Goal: find, among 12 crystals that contain oxygen, a crystal with a minimum direct gap of 0.44 eV, within 0.10 eV. We run LDA (VWN) in FLEUR MaX-R8.1 on one candidate at a time. Before any of this, the crystal structures were relaxed using HSE06. We start from the mean atomic mass of each candidate, which is already known:

```
candidate	mean atomic mass (u)
ScAuO2 (P6_3/mmc)	68
Sr2NbAlO6 (Fm-3m)	39
Bi2SO2 (Pnnm)	96
Ba2HfTiO6 (P4/mmm)	60
ZnO2 (Pa-3)	32
BeO (P4_2/mnm)	13
Cd2SnO4 (Pbam)	58
LuAuO2 (P6_3/mmc)	101
TaAgO3 (cubic perovskite)	67
Ba3ZnP2O (P4/mmm)	79
V2Zn2O7 (C2/m)	31
Bi2SeO2 (I4/mmm)	106
```

Here's a helpful pattern: among crystals that contain oxygen, the mean atomic mass and the minimum direct gap tend to move in opposite directions. A higher mean atomic mass mostly means a smaller minimum direct gap.

First up is Sr2NbAlO6: 3.08 eV.

Since the result is above the target, we pick Ba3ZnP2O with its higher mean atomic mass of 79 u. That gives 0.38 eV.

That's within the tolerance of the target, so we have found our crystal.